### Adjusting pressure to set the volume per atom of Cd2Ag4GeSnS8 (Pm)

Calculations with r2SCAN in VASP were used to find the pressure that brings the volume per atom of Cd2Ag4GeSnS8 (Pm) to 23.2 Å³ within 0.1 Å³. Within this data set, the setting takes the values 0, 1.5, 3 and 4.5 GPa only.

The initial calculation at 4.5 GPa yields 22.2 Å³. The result is too low. The side of the next step is fixed by the fact that pressure lowers the volume per atom, and the run at 1.5 GPa gave 23.2 Å³. The deviation from the target of 23.2 Å³ is within the tolerance, and the search ends after two runs.